**TaIn6Mo (P4/mmm): setting the volume per atom by biaxial strain in the (100) plane**

The goal is the biaxial strain in the (100) plane at which TaIn6Mo (P4/mmm) has a volume per atom of 20.76 Å³, to within 0.01 Å³. Runs use SevenNet-l3i5 in SevenNet 0.13.0. Runs are restricted to 0, +0.5, +1 and +1.5 %, and no other settings can be requested.

The first run, at 0 %, gives 20.67 Å³. Stretching a crystal usually gives it more volume. With the value so far too low, the search continues at +1 %, which yields 20.73 Å³. A linear estimate from the last two points puts the target near +1.50 %. We run at +1.5 %, the closest setting, and get 20.76 Å³. That is close enough to the target of 20.76 Å³, and no further runs are needed.